## Screening crystals that contain palladium for a target maximum atomic spin moment

For 11 crystals that contain palladium I look for a maximum atomic spin moment of 3.2 μB, allowing 0.1 μB. The maximum atomic spin moment is calculated in SIESTA 5.4.2 with LDA, one candidate after another. The structures used here had been relaxed beforehand with PBE, not with the method of the calculations themselves. The density of states near the Fermi level of each candidate is known from earlier calculations and is listed below.

```json
[
  {"candidate": "MnNi6Pd", "structure": "P4/mmm", "DOS within 0.2 eV of the Fermi level (states/eV per atom)": 1.6},
  {"candidate": "Co2PdIrGe2", "structure": "P-6m2", "DOS within 0.2 eV of the Fermi level (states/eV per atom)": 1.1},
  {"candidate": "Fe2PdRu", "structure": "P4/mmm", "DOS within 0.2 eV of the Fermi level (states/eV per atom)": 1.1},
  {"candidate": "NiPd", "structure": "CsCl type", "DOS within 0.2 eV of the Fermi level (states/eV per atom)": 1.7},
  {"candidate": "FePd3", "structure": "Cu3Au type", "DOS within 0.2 eV of the Fermi level (states/eV per atom)": 0.9},
  {"candidate": "CoAgPdPt", "structure": "Pmmm", "DOS within 0.2 eV of the Fermi level (states/eV per atom)": 1.6},
  {"candidate": "NiPd", "structure": "R-3m", "DOS within 0.2 eV of the Fermi level (states/eV per atom)": 1.8},
  {"candidate": "CoPdPtRu", "structure": "Pmmm", "DOS within 0.2 eV of the Fermi level (states/eV per atom)": 1.7},
  {"candidate": "CoNiPdPt", "structure": "Pmmm", "DOS within 0.2 eV of the Fermi level (states/eV per atom)": 1.6},
  {"candidate": "FePd3", "structure": "C2/m", "DOS within 0.2 eV of the Fermi level (states/eV per atom)": 1.0},
  {"candidate": "FeCo3Ni3Pd", "structure": "P4mm", "DOS within 0.2 eV of the Fermi level (states/eV per atom)": 1.2}
]
```

Earlier results for crystals that contain palladium show that those with a higher density of states near the Fermi level mostly have a smaller maximum atomic spin moment, and I use this to guide the choice.

1. The first candidate is MnNi6Pd, and its maximum atomic spin moment comes out as 3.0 μB.
2. Since the result lies below the target, I choose a candidate with a lower density of states near the Fermi level. It is FeCo3Ni3Pd (1.2 states/eV per atom), and the result is 2.6 μB.
3. Contrary to the rule of thumb, FeCo3Ni3Pd lands further from the target. The density of states near the Fermi level evidently does not decide everything, and the search goes on. To bring the value up I take FePd3 (C2/m), whose density of states near the Fermi level of 1.0 states/eV per atom is lower. It yields 3.2 μB.

This crystal fits 3.2 μB, and it ends the search after three runs.